### Search for the strain along [0001] under uniaxial stress that yields a specified minimum direct gap in BaTiO3 (R3m)

For BaTiO3 (R3m), the strain along [0001] under uniaxial stress is sought at which a minimum direct gap of 4.57 eV is obtained, with a tolerance of 0.02 eV. All runs were carried out with HSE06 in PySCF 2.15.1. Structural relaxation was carried out with PBE before the calculations reported here. The settings accessible to the calculations are restricted to -2, -1, 0, +1 and +2 %.

The search is started at +2 %, which yields 4.67 eV. A value that was too high was obtained at the extreme setting used first, so that only one side of the range was left to be searched. The calculation with 0 % gave 4.47 eV.

Assuming a linear dependence between the last two points, the target would be reached at about +1.0 %. At +1 %, the nearest setting available, 4.57 eV is obtained. The result therefore agrees with the target of 4.57 eV within the tolerance, so no further runs were made. In total, three runs were required.